Biaxial strain in the (001) plane needed for the target volume per atom of W2MoSi6 (C222)

Using PET-OMAD-S in UPET, we search for the biaxial strain in the (001) plane at which the volume per atom of W2MoSi6 (C222) equals 13.21 Å³ within 0.02 Å³. The available settings are limited to -1, -0.5, 0, +0.5 and +1 %.

At -1 %, the first run gives 13.12 Å³. It is known that stretching a crystal usually gives it more volume. With the value too low, the next setting is 0 %, and it gives 13.28 Å³. The last two runs, joined by a straight line, point to about -0.44 %. The nearest setting available is -0.5 %, which gives 13.20 Å³. That lies within tolerance of the target of 13.21 Å³. The search ends after three runs.